At which biaxial strain in the (001) plane does the density of SiO2 (rutile) reach 4.155 g/cm³? A deviation of 0.010 g/cm³ is allowed. The runs use MACE-MPA-0 in MACE 0.3.16. The settings at which a calculation may be performed are restricted to -2, -1, 0, +1 and +2 %.

Start at 0 %. The result is 4.095 g/cm³. So far the result was too low. It is known that stretching a crystal usually lowers its density. That pointed to -2 % as the next setting. The run gave 4.213 g/cm³. Draw a straight line through the last two results. It meets the target near -1.0 %. The closest setting is -1 %, which gives 4.154 g/cm³. This is within the tolerance. The search ends here.